# CoSi2 (fluorite): pressure needed for a given volume per atom

At which pressure does the volume per atom of CoSi2 (fluorite) reach 12.311 Å³, within 0.020 Å³? r2SCAN calculations in VASP 6.6.1 answer this. The entries for this crystal cover 0, 1.5, 3, 4.5 and 6 GPa and no other settings.

At 0 GPa, the starting point, the result is 12.501 Å³. The value so far is too high. Since pressure lowers the volume per atom, the next run uses 1.5 GPa, which gives 12.408 Å³. A linear estimate through the last two points gives about 3.1 GPa, so the next run is at 3 GPa. It yields 12.320 Å³. The result lies within the tolerance, and the search stops here.